# Finding a wanted elastic constant C11 among crystals of three elements

I sought, among 10 crystals of three elements, a crystal with an elastic constant C11 of 137.8 GPa within 5.0 GPa. The elastic constant C11 was computed with r2SCAN in GPAW, one candidate at a time.

I begin with the mean nearest-neighbour distance of the candidates, known from earlier calculations and given in the table below.

```
candidate         structure  mean nearest-neighbour distance (Å)
LiGa2Rh             Heusler                                2.605
NbCoRu2              P4/mmm                                2.682
Ga3SbP2               I-4m2                                2.438
NaLi5Sb2               P3m1                                2.783
Ga2InSb3               P3m1                                2.695
LiInGe         half-Heusler                                2.734
ZnCdTe2                P3m1                                2.694
CsGeI3     cubic perovskite                                3.211
Li2AgSn             Heusler                                2.813
AlInS3                  R3c                                2.427
```

Among crystals of three elements, a larger mean nearest-neighbour distance has mostly gone together with a lower elastic constant C11 in earlier results, and I let this guide my choice.

The search starts with NaLi5Sb2. Its elastic constant C11 is 67.5 GPa. Too low. The next choice is therefore LiGa2Rh, with a smaller mean nearest-neighbour distance of 2.605 Å. Its result is 140.7 GPa. The search is over: this is the crystal that meets the target of 137.8 GPa.